A maximum zone-centre phonon frequency without LO shift of 321 cm⁻¹, within 30 cm⁻¹, is the target. The 13 candidates are crystals of space group Pm-3m, and each is calculated individually with PBEsol in VASP 6.6.1. The volume per atom of each candidate is known from earlier calculations. The following table lists these values.

```
candidate,volume per atom (Å³)
Ca3GeO,20.45
Ca3SiO,20.20
Cu3SbTe4,22.93
Ca3SbAs,31.91
Li3BrO,12.21
SnPb3Te4,32.83
InFe3C,11.10
AlFe3C,10.23
Sn4SeS3,24.40
GaFe3C,10.29
YAl3N4,10.30
CeB6,9.77
Ca3TeC,24.39
```

Earlier results for crystals of space group Pm-3m show that those with a larger volume per atom mostly have a lower maximum zone-centre phonon frequency without LO shift. This guides the choice of candidates.

1. The first candidate is GaFe3C. Its maximum zone-centre phonon frequency without LO shift comes out as 699 cm⁻¹.
2. The result is above the target. The next candidate, Ca3SiO, has a larger volume per atom of 20.20 Å³ and gives 355 cm⁻¹.
3. A straight line through the last two results puts the target at a volume per atom of about 21.18 Å³. Of the crystals left, Ca3GeO comes nearest (20.45 Å³) and gives 348 cm⁻¹.

With this result, the target of 321 cm⁻¹ is met within the tolerance. The crystal sought has thus been found.